Which biaxial strain in the (110) plane gives MnCo (P4/mmm) a mean nearest-neighbour distance of 2.359 Å, within 0.003 Å? We answer this with PBEsol calculations in VASP 6.6.1. Runs are available at -3, -2, -1 and 0 % and at no other setting, so the answer must be one of these.

We begin at -1 %, which gives 2.408 Å. The last value is too high, and stretching a crystal usually moves its atoms apart. So we step to -3 %, where the calculation returns 2.360 Å. The result matches 2.359 Å within the tolerance, which ends the search.